It is to be determined at which biaxial strain in the (010) plane the volume per atom of Pt3TeSe5 (Cm) reaches 20.29 Å³, within 0.05 Å³. This is answered by calculations with PBE+D3(BJ) in VASP. The available settings are limited to -1.6, -0.8, 0, +0.8 and +1.6 %, and no runs are possible at other values.

A first calculation at 0 % yields 20.49 Å³. Because stretching a crystal usually gives it more volume and the current value is too high, -0.8 % is chosen for the next run. It yields 20.26 Å³. The search therefore ends, the target of 20.29 Å³ having been reached within the tolerance after two runs.